We search 9 films that contain gold for one whose work function equals 3.22 eV within 0.05 eV. Each candidate in turn gets a calculation with r2SCAN in VASP 6.6.1. Earlier calculations give the mean nearest-neighbour distance of each candidate, as the following table lists.

```
candidate,crystal structure,film,mean nearest-neighbour distance (Å)
LaAu2(10-11),P6/mmm,13.5 Å,2.884
TlAuSe2(100),I-4m2,5.5 Å,2.614
CuAgAu2Sn2(100),Immm,6.0 Å,2.703
Ca3Au(010),Pnma,4.9 Å,2.973
ScAuSi(11-20),P-6m2,8.4 Å,2.589
NiAuSn(001),I4/mmm,6.3 Å,2.653
Au4IN(100),I-4m2,14.4 Å,2.205
AuSn4(110),Ccce,11.5 Å,2.809
YAuSn(110),half-Heusler,11.7 Å,2.856
```

To choose among the candidates, the search uses what earlier results show for films that contain gold, namely that a larger mean nearest-neighbour distance mostly comes with a smaller work function. The first candidate, Ca3Au(010), gives 2.53 eV. The result lies below the target. We therefore turn to CuAgAu2Sn2(100), whose mean nearest-neighbour distance of 2.703 Å is smaller, and obtain 4.49 eV. From a straight line through the last two results, the target corresponds to a mean nearest-neighbour distance of about 2.878 Å. Of the crystals left, LaAu2(10-11) (2.884 Å) fits best and returns 3.23 eV. The crystal thus fulfils the condition, and the search ends after three runs.